Calculations with MACE-MPA-0 in MACE 0.3.16, carried out for one candidate at a time, are used to find which of 16 point defects in crystals that contain titanium has a defect formation energy of 2.904 eV within 0.400 eV.

Values of outward shift of the neighbours for the candidates, obtained in earlier calculations, are collected in the table below.

```
candidate,crystal structure,defect,mean outward shift of neighbours (Å)
HfTi4N5,I4/m,"Ti vacancy, cell of 29 atoms",0.073
Hf7TiC4N4,Pmm2,"N-on-C antisite (next to 4 Hf and 2 Ti), cell of 32 atoms",0.022
TiTaO4,Cmmm,"Ti-on-Ta antisite, cell of 24 atoms",0.015
HfTiO4,Pmn2_1,"Ti vacancy, cell of 23 atoms",0.426
HfTi3CN3,R3m,"Ti-on-Hf antisite, cell of 32 atoms",-0.041
BaSr2Ti3O9,P4/mmm,"O vacancy (site 1 of 4), cell of 29 atoms",0.116
TiAlGa,I4_1md,"Ti-on-Al antisite (next to 2 Al, 6 Ga and 4 Ti), cell of 24 atoms",-0.001
TiBeB,P-6m2,"Ti vacancy, cell of 23 atoms",-0.045
Ti3NbC4,R-3m,"C vacancy (next to 3 Nb and 3 Ti), cell of 31 atoms",0.077
TiSn3S8,R-3m,"Sn vacancy, cell of 23 atoms",-0.194
Sr2ZrTiO6,I4/m,"O vacancy (6-fold site), cell of 29 atoms",0.100
TiSi2C3,I-4m2,"Ti vacancy, cell of 53 atoms",0.333
Hf2TiC2N,I4mm,"Hf vacancy (next to 5 C and 1 N), cell of 29 atoms",0.073
Ti2NiPtSi2,Pmc2_1,"Ti-on-Pt antisite, cell of 24 atoms",-0.001
Ti3Al5Co4,Pm,"Al vacancy (site 2 of 5), cell of 23 atoms",-0.015
Sr2TiSnO6,C2/m,"Sr vacancy, cell of 29 atoms",0.094
```

In earlier work on point defects in crystals that contain titanium, crystals with a larger outward shift of the neighbours were mostly found to have a higher defect formation energy. The search uses this tendency to select candidates.

The initial calculation, for the O vacancy in Sr2ZrTiO6, yields 5.653 eV. A result above the target calls for a crystal with a smaller outward shift of the neighbours. The next candidate, the Ti-on-Pt antisite in Ti2NiPtSi2 (-0.001 Å), gives 1.457 eV. A linear estimate from the last two results puts the target near an outward shift of the neighbours of 0.034 Å. The nearest remaining candidate is the N-on-C antisite in Hf7TiC4N4, at 0.022 Å, which yields -1.604 eV. With the N-on-C antisite in Hf7TiC4N4, the result moves away from the target, which shows that the outward shift of the neighbours is not all that counts. The search is continued. Since the result is too low, the Sr vacancy in Sr2TiSnO6 is chosen next for its larger outward shift of the neighbours (0.094 Å). Its calculation yields 8.262 eV. As the result exceeds the target, the next candidate has a smaller outward shift of the neighbours. This is the Ti vacancy in HfTi4N5, at 0.073 Å, which gives 2.987 eV. The result matches the target of 2.904 eV within the tolerance, so this is the crystal that was looked for.